Calculations with GFN1-xTB, performed with tblite, are used to establish at which pressure the volume per atom of Al2GaAs3 (Imm2) comes to 21.95 Å³ within 0.08 Å³. The settings open to calculation are restricted to 0, 1.5, 3, 4.5 and 6 GPa.

A first calculation is made at 0 GPa, giving 22.44 Å³.

The value obtained so far is too high. Since pressure lowers the volume per atom, the next run is made at 1.5 GPa, which gives 21.94 Å³. This value lies within the tolerance of the target, so the search is concluded after two runs.